The task is to find, among 10 crystals of space group Pmc2_1 that contain nitrogen, a crystal with a minimum direct gap of 1.868 eV within 0.100 eV. We use HSE06 in VASP 6.6.1 and treat the candidates one by one. The geometries rest on r2SCAN, with which we relax each crystal before the calculations reported here.

Each candidate comes with a known mean atomic mass, listed here.

```
candidate  mean atomic mass (u)
Ga2PN                        46
AlBN2                        16
GaInAsN                      68
AlGaPN                       35
GaBPN                        31
GaAlN2                       31
B2PN                         17
AlBPN                        21
Al2PN                        25
ZnAlNO                       31
```

The choice of the next candidate follows a trend seen in earlier results for crystals of space group Pmc2_1 that contain nitrogen: a higher mean atomic mass mostly comes with a smaller minimum direct gap. The search starts with Al2PN. Its minimum direct gap is 1.557 eV. Since the result falls short of the target, the next candidate has a lower mean atomic mass. We take B2PN (17 u) and find 1.885 eV. This crystal matches the target 1.868 eV and ends the search after two runs.